The question here is which of 11 crystals of space group R-3c has a band gap of 2.121 eV, within 0.100 eV. The band gap is calculated one candidate at a time with AM05 in SIESTA. The crystal structures used here had been relaxed beforehand with a different method, PBEsol. Each candidate's mean atomic mass is known in advance and appears in the table below.

| candidate | mean atomic mass (u) |
|---|---|
| LaAlSe3 | 80.56 |
| LaVO3 | 47.57 |
| NbCuO3 | 40.89 |
| LiTaO3 | 47.18 |
| Ga2O3 | 37.49 |
| AlGaO3 | 28.94 |
| CrF3 | 27.25 |
| YAlO3 | 32.78 |
| AlGaSe3 | 66.72 |
| YAlSe3 | 70.56 |
| AlInO3 | 37.96 |

For crystals of space group R-3c, previous calculations suggest that a higher mean atomic mass usually goes together with a smaller value of the band gap. The search made use of this trend.

The first calculation is for AlGaO3 and gives 3.028 eV.

This is too high, so the next candidate has a higher mean atomic mass: AlInO3, with 37.96 u. It gives 2.135 eV.

With this value inside the tolerance, this crystal is the one that was looked for.